# Searching crystals that contain gallium for a target elastic constant C44

Which of 11 crystals that contain gallium has an elastic constant C44 of 38.85 GPa, within 3.00 GPa? The elastic constant C44 is calculated for one candidate at a time with PET-OMAD-S in UPET 0.3.1. Previous calculations have determined the mean nearest-neighbour distance of each candidate. These values are collected in the table below.

| candidate | structure | mean nearest-neighbour distance (Å) |
|---|---|---|
| GaInSe2 | P4/mmm | 2.819 |
| Li4Ga2CdPd | R3m | 2.593 |
| Al2GaAsN2 | I-4m2 | 2.027 |
| GaCuSiSe4 | I-4 | 2.332 |
| CaLi3GaTe4 | P-43m | 2.730 |
| YGaGe | P-62m | 2.675 |
| Li2Ga2HgAs | P3m1 | 2.661 |
| Al2Ga3InN6 | P-4m2 | 1.943 |
| TiGaAu2 | Heusler | 2.762 |
| NbGaGeC | R3m | 2.128 |
| Ga3In5N8 | P-4 | 2.021 |

The choice of candidates is guided by earlier results for crystals that contain gallium: there, a larger mean nearest-neighbour distance mostly comes with a lower elastic constant C44.

The first calculation is for CaLi3GaTe4. Its elastic constant C44 comes out as 16.50 GPa.

Since the value is too low, a candidate with a smaller mean nearest-neighbour distance is chosen next. This is Li4Ga2CdPd, whose mean nearest-neighbour distance is 2.593 Å, and its result is 23.37 GPa.

From the last two points, a straight line predicts a mean nearest-neighbour distance of roughly 2.284 Å. The nearest remaining crystal is GaCuSiSe4, with 2.332 Å. It yields 39.15 GPa.

This value matches 38.85 GPa within the tolerance, so this crystal is the one that was looked for.